Which of these 14 crystals that contain oxygen has an effective electron mass of 0.25 mₑ, within 0.02 mₑ? We find out by calculating one candidate after another with HLE17 in VASP 6.6.1. The crystal structures were relaxed beforehand with r2SCAN, a different method from the one used here.

Here is the band gap of each candidate, known from earlier calculations:

```
candidate,structure,band gap (eV)
Ba6GeO8,Fm-3m,2.131
Zn2AgBO4,I-42m,1.767
ScNbO4,I4_1/a,3.429
In4AgAu3O8,Imm2,0.604
Al4AgAu3O8,Imm2,1.306
Sr6GeO8,Fm-3m,2.952
Sr2SiGeO6,Fm-3m,1.531
AgBO2,I-42d,2.567
NaBO2,I-42d,7.772
Ca6GeO8,Fm-3m,3.871
Ba2TiPbO6,Fm-3m,1.494
MgSb2O6,P-42_1m,0.324
AgAu3Bi4O8,Imm2,2.147
ScAlSb2O6,R3m,3.957
```

The choice is guided by earlier results for crystals that contain oxygen, in which a larger band gap mostly meant a larger effective electron mass.

The first run, for AgAu3Bi4O8, gives 0.53 mₑ.

Since that is too high, we pick a crystal with a smaller band gap, namely Al4AgAu3O8 at 1.306 eV. It gives 0.53 mₑ.

Too high. So next a crystal with a smaller band gap: MgSb2O6, whose band gap is 0.324 eV. It gives 0.24 mₑ.

That settles it. This crystal is the one looked for.